Search over thickness of a film with (10-10) faces for a target density of states near the Fermi level of Ti (P6/mmm)

Search over thickness of a film with (10-10) faces for Ti (P6/mmm). Target density of states near the Fermi level: 1.34 states/eV per atom within 0.03 states/eV per atom. Each run is a WC calculation in FLEUR. The input structures had been relaxed with PBE first. Calculations can be done for 6.6, 10.6, 14.5 and 18.5 Å and for no other settings.

Run 1, at 6.6 Å: 1.82 states/eV per atom.

An extreme setting was used for the first run. The value it gave was too high. The search can only move one way from there. 10.6 Å came next. It gave 1.32 states/eV per atom. This is within the tolerance. The search ends here.